# Finding the strain along [0001] under uniaxial stress that gives Ta2N (CdI2 type) a chosen Fermi velocity

The aim is to find the strain along [0001] under uniaxial stress at which Ta2N (CdI2 type) has a Fermi velocity of 6.84 ×10⁵ m/s, to within 0.01 ×10⁵ m/s. Each trial setting is calculated with PBEsol using CP2K. Runs are available at -3.6, -2.4, -1.2 and 0 % and at no other settings.

A first calculation at 0 % returns 6.66 ×10⁵ m/s. With the starting setting at the edge of what is available and its result below the target, the search can only proceed in one direction. It moves to -1.2 %, where the calculation returns 6.75 ×10⁵ m/s. A straight line through the last two runs reaches the target at about -2.4 %. The nearest available setting is -2.4 %, which gives 6.84 ×10⁵ m/s. That is within the tolerance, and the search stops here, after three runs in total.